# Finding the biaxial strain in the (0001) plane that gives GaN (wurtzite) a chosen mean nearest-neighbour distance

This section finds the biaxial strain in the (0001) plane at which GaN (wurtzite) has a mean nearest-neighbour distance of 1.9874 Å, within 0.0004 Å. The runs use PBE in CP2K. Values can be obtained at 0, +1, +2 and +3 %, but not in between.

The search starts at +1 %. This gives 1.9856 Å.

The result so far is too low. Since stretching a crystal usually moves its atoms apart, the next setting is +2 %. It gives 1.9873 Å. The result is close enough to the target. The search took two runs.